# TaNbAl6 (P4/mmm): reaching a target density of states near the Fermi level by varying the share of Al replaced by Zn

For TaNbAl6 (P4/mmm), we look for the share of Al replaced by Zn that brings the density of states near the Fermi level to 0.30 states/eV per atom, allowing a tolerance of 0.01 states/eV per atom. Each run is a PBEsol calculation in FLEUR MaX-R8.1. Before these calculations, the structures were relaxed with a different method, PBE. The settings open to us are limited to 0, 4.17, 8.33 and 16.67 %, so only these can be considered.

At 0 %, the first calculation yields 0.17 states/eV per atom. Since the first run sat at an extreme setting and gave too low a value, only one direction is left to search. The next run used 4.17 %. It gave 0.19 states/eV per atom. The last step went the right way but not far enough, so we go further, to 8.33 %. This gives 0.23 states/eV per atom. If we draw a straight line through the last two results, it meets the target near 15.6 %. We therefore run at 16.67 %, the closest available setting, and obtain 0.30 states/eV per atom. This value is close enough to the target, so the search is finished.